Effect of biaxial strain in the (110) plane on the mean nearest-neighbour distance of TaMoN (P4/nmm)

At which biaxial strain in the (110) plane does the mean nearest-neighbour distance of TaMoN (P4/nmm) reach 2.10 Å, within 0.01 Å? Calculations with MACE-MPA-0 in MACE answer this. The data set covers -2.25, -1.5, -0.75 and 0 % and no other settings.

We start at −1.5 %. This gives 2.12 Å.

So far the result is too high. We know that stretching a crystal usually moves its atoms apart. This points to −2.25 %, which gives 2.10 Å. This matches the target of 2.10 Å within the tolerance. The search stops after two runs.